### Searching crystals of space group Cmmm for a target mean nearest-neighbour distance

For 15 crystals of space group Cmmm, a mean nearest-neighbour distance of 2.781 Å is sought, within 0.030 Å. One candidate at a time is calculated, using LDA in SIESTA.

The mean atomic mass is already known for each candidate. It is listed below.

| candidate | mean atomic mass (u) |
|---|---|
| HfW3S4O4 | 76.9 |
| Hf3TiSe8 | 101.3 |
| AuPt3 | 195.6 |
| HfTi2N | 72.1 |
| In2Cu | 97.7 |
| BaCa2Ti3O9 | 33.7 |
| CoNiPt2 | 126.9 |
| HfTi3O8 | 37.5 |
| TiMo3 | 83.9 |
| ZrTi2Pb3O9 | 63.5 |
| Al4NiAgIr2 | 82.4 |
| SnPb3S4 | 108.6 |
| VInO4 | 38.3 |
| NbMoSi4 | 50.2 |
| V4CN3 | 32.2 |

Earlier results for crystals of space group Cmmm show that those with a higher mean atomic mass mostly have a larger mean nearest-neighbour distance. This is used to guide the choice. First, HfTi3O8 is calculated. The result is 1.946 Å. The value is too low. The next candidate, CoNiPt2, has a higher mean atomic mass (126.9 u). For it, 2.580 Å is obtained. Too low a value is found. Next comes AuPt3, whose mean atomic mass is higher, at 195.6 u. The result is 2.771 Å. With this crystal, the search is complete after three runs.